# Volume per atom of crystals with the rock-salt structure: search for a target value

This section searches 9 crystals with the rock-salt structure for a volume per atom of 9.92 Å³, within 0.40 Å³. Calculations are done individually with the unnamed plane-wave code, using PBE+D4.

The following table lists the candidates with their mean atomic masses, which are known beforehand.

| candidate | mean atomic mass (u) |
|---|---|
| MnO | 35.47 |
| TiC | 29.94 |
| VN | 32.47 |
| WGe | 128.24 |
| NaF | 20.99 |
| KBr | 59.50 |
| MnSe | 66.95 |
| MgSe | 51.64 |
| ZrC | 51.62 |

For crystals with the rock-salt structure, earlier results indicate that a higher mean atomic mass mostly goes with a larger volume per atom. The next candidate is chosen on this basis.

ZrC is calculated first and gives 12.86 Å³. Since the value is above the target, MnO is chosen next for its lower mean atomic mass of 35.47 u. It yields 10.62 Å³. A straight line through the last two results puts the target at a mean atomic mass of about 30.42 u. Of the remaining candidates, TiC comes nearest (29.94 u), and it gives 9.98 Å³. The crystal therefore matches the target, and no further candidates are needed.